### Adjustment of pressure to reach the required volume per atom of PbZrO3 (cubic perovskite)

At which pressure does the volume per atom of PbZrO3 (cubic perovskite) come to 14.082 Å³, within 0.030 Å³? PBE calculations in SIESTA were used to find out. Only the settings 0, 2, 4, 6 and 8 GPa were available for runs.

The first run, at 0 GPa, gave 14.726 Å³.
The last result was too high. The next setting, 2 GPa, was chosen on the side indicated by the fact that pressure lowers the volume per atom. It gave 14.541 Å³.
The last step went the right way but not far enough, so the next run was at 4 GPa. It gave 14.371 Å³.
A linear estimate from the last two results put the target at about 7.4 GPa. The run was made at 8 GPa, the closest setting, and gave 14.063 Å³.
The tolerance was met, and the search ended here.